### Target mean nearest-neighbour distance of SiC (P3m1): scan over biaxial strain in the (0001) plane

This search looked for the biaxial strain in the (0001) plane at which SiC (P3m1) had a mean nearest-neighbour distance of 1.878 Å, within 0.003 Å. All runs used PBEsol in GPAW. Calculations were possible only at -3.6, -2.4, -1.2 and 0 %, so the search was restricted to these settings.

At 0 %, the first calculation gave 1.889 Å. So far the value had been too high. It is established that stretching a crystal usually moves its atoms apart, so −1.2 % was chosen for the next run, and it gave 1.872 Å. Both −1.2 % and 0 % were run, and their results bracketed 1.878 Å without either falling inside the tolerance. The nearer one was −1.2 %, which gave 1.872 Å. Joining the two results by a straight line suggested that the target would be met at about −0.8 %.